Target: a Debye temperature of 491 K for ZnGeP2 (P-4m2), tolerance 3 K. Variable: share of Ge replaced by Si. Calculations: PBEsol in the unnamed code. The accessible settings are limited to 0, 33.3, 66.7 and 100 %.

The first run, at 33.3 %, gives 444 K. The result is below the target. A second run at 66.7 % is needed to see which way to go, and it gives 466 K. The step was too small. Going further, to 100 %, gives 492 K. This is within tolerance of the target, and the search ends.